# Biaxial strain in the (0001) plane as a means to set the mean nearest-neighbour distance of HfTiC2 (R-3m)

The aim here is to find the biaxial strain in the (0001) plane that gives HfTiC2 (R-3m) a mean nearest-neighbour distance of 2.2091 Å, within 0.0010 Å. All runs use PET-OMat-S, in UPET. Runs are available only at -2.25, -1.5, -0.75 and 0 %.

At 0 %, the first run gives 2.2321 Å. The result so far is too high. Since stretching a crystal usually moves its atoms apart, the next setting is −1.5 %. It gives 2.2164 Å. A linear estimate from the last two runs puts the target near −2.20 %. The closest available setting is −2.25 %, which gives 2.2086 Å. This is within the tolerance. The search ends here.